At what biaxial strain in the (0001) plane does Ga2In3Sb5 (R3m) reach a strain normal to the plane of 0.4 %, to within 0.1 %? Calculations with LDA in SIESTA can settle this. For this one, runs can be done at -1.5, -0.75, +0.75 and +1.5 % and nowhere in between.

The run at +1.5 % is the starting point, and it yields -0.9 %.

The value so far is too low. Since a crystal that is stretched in a plane usually gets thinner across it, the next setting to try is +0.75 %, and that gives -0.5 %.

A linear estimate from the last two runs says about -0.94 %. So the next run is at -0.75 %, the nearest available, giving 0.4 %.

That meets the target within the tolerance, and the search ends here.